Task: find the biaxial strain in the (001) plane that brings the in-plane stress of LaScTa2O8 (Cm) to -3.42 GPa. The result may deviate by 0.40 GPa. We compute with MACE-MPA-0+D3(BJ) in MACE. The search is limited to the settings -1.5, -0.75, +0.75 and +1.5 %.

A run at +0.75 % comes first. It returns 1.77 GPa. The value so far is too high. We know that more stretching needs more tensile stress. The next setting is therefore -1.5 %. It gives -3.65 GPa.

The result is close enough to -3.42 GPa. No further run is needed. An interpolation between the runs puts exactly -3.42 GPa at about -1.405 %.